Which of these 10 crystals of space group Pmmm has a bulk modulus of 176.48 GPa, within 4.00 GPa? I calculated the bulk modulus one candidate at a time with PET-OMat-S in UPET. The table lists the mean nearest-neighbour distance of each candidate, known from previous calculations.

```json
[
  {"candidate": "Fe2CoNi5", "mean nearest-neighbour distance (Å)": 2.48},
  {"candidate": "Mn2HgSn", "mean nearest-neighbour distance (Å)": 2.89},
  {"candidate": "TaVO4", "mean nearest-neighbour distance (Å)": 1.99},
  {"candidate": "ZnNi2Re", "mean nearest-neighbour distance (Å)": 2.55},
  {"candidate": "FePd2Pt", "mean nearest-neighbour distance (Å)": 2.66},
  {"candidate": "TiZnNi2", "mean nearest-neighbour distance (Å)": 2.56},
  {"candidate": "Hf3VO8", "mean nearest-neighbour distance (Å)": 2.14},
  {"candidate": "VNi4Mo", "mean nearest-neighbour distance (Å)": 2.52},
  {"candidate": "MnCoNiPt", "mean nearest-neighbour distance (Å)": 2.59},
  {"candidate": "Sc4AlInIr2", "mean nearest-neighbour distance (Å)": 2.86}
]
```

The choice leans on earlier results for crystals of space group Pmmm, where a larger mean nearest-neighbour distance has mostly meant a lower bulk modulus.

1. Hf3VO8 goes first and comes out at 258.34 GPa.
2. That's too high, so next is a crystal with a larger mean nearest-neighbour distance: Fe2CoNi5, at 2.48 Å. It gives 174.72 GPa.

This crystal fits the target of 176.48 GPa. The search ends here.